Effect of strain along [100] under uniaxial stress on the minimum direct gap of Zn3HgSe2S2 (Cm), with a target value in view

The aim is to find the strain along [100] under uniaxial stress at which Zn3HgSe2S2 (Cm) has a minimum direct gap of 0.954 eV, to within 0.006 eV. I use r2SCAN in GPAW. Available settings: -1.5, -0.75, 0, +0.75 and +1.5 %. Calculations at other settings are not possible.

I start at 0 % and obtain 0.968 eV.

This is too high. A single run does not tell me the direction, so I add a run at +0.75 % and get 0.938 eV.

I found no setting that works. The target of 0.954 eV lies between the results for 0 % and +0.75 %, which are neighbours in the list, yet both miss the tolerance. Closest: 0 %, with 0.968 eV. Linear interpolation puts the target near +0.35 %.